## Choosing among crystals with the spinel structure that contain selenium to match a set maximum atomic spin moment

The aim is to find a crystal among 9 crystals with the spinel structure that contain selenium whose maximum atomic spin moment is 2.8 μB, accurate to 0.1 μB. Candidates are run one at a time with PBE in VASP 6.6.1.

We already have the mean nearest-neighbour distances of all the candidates from earlier work:

| candidate | mean nearest-neighbour distance (Å) |
|---|---|
| ZnFe2Se4 | 2.429 |
| Cr2CuSe4 | 2.431 |
| Y2MnSe4 | 2.652 |
| Cr2CdSe4 | 2.571 |
| LiMn2Se4 | 2.500 |
| Mn2ZnSe4 | 2.509 |
| ZnCr2Se4 | 2.502 |
| V2ZnSe4 | 2.491 |
| MgCr2Se4 | 2.558 |

Earlier results for crystals with the spinel structure that contain selenium show that those with a larger mean nearest-neighbour distance mostly have a larger maximum atomic spin moment, which guides the choice. For Y2MnSe4, the first candidate, the calculated maximum atomic spin moment is 4.3 μB. The result is too high. Choosing a smaller mean nearest-neighbour distance, we take MgCr2Se4, whose mean nearest-neighbour distance is 2.558 Å, and get 3.0 μB. Too high, then, so we look for a smaller mean nearest-neighbour distance and pick Mn2ZnSe4 (2.509 Å). The result is 3.8 μB. Contrary to the rule of thumb, Mn2ZnSe4 takes us further from the target. The mean nearest-neighbour distance evidently does not decide everything, and we carry on. Since the value is too high, a crystal with a smaller mean nearest-neighbour distance comes next. That is Cr2CuSe4, at 2.431 Å, and it yields 2.8 μB. That matches the target of 2.8 μB, and the search stops after four runs.